## Finding the share of Si replaced by Al that gives Si2GeC (P-4m2) a target lattice parameter c

The question is at which share of Si replaced by Al the lattice parameter c of Si2GeC (P-4m2) reaches 10.40 Å, within 0.03 Å. This is answered by calculations with LDA in CP2K. Apart from 0, 6.25, 12.5 and 25 %, no settings are accessible to the runs.

A first calculation was made at 12.5 %, giving 10.07 Å. Too low a value is obtained. To find the direction, a further run was made at 0 %, with a result of 9.83 Å.

The linear estimate based on the last two points is about 29.7 %. Since 25 % is the nearest setting that can be used, it was run next and yields 10.40 Å. The result is close enough to the target of 10.40 Å, and three runs were needed in total.

The runs are summarized in the following table, in chronological order.

| share replaced (%) | c (Å) |
|---|---|
| 12.5 | 10.07 |
| 0 | 9.83 |
| 25 | 10.40 |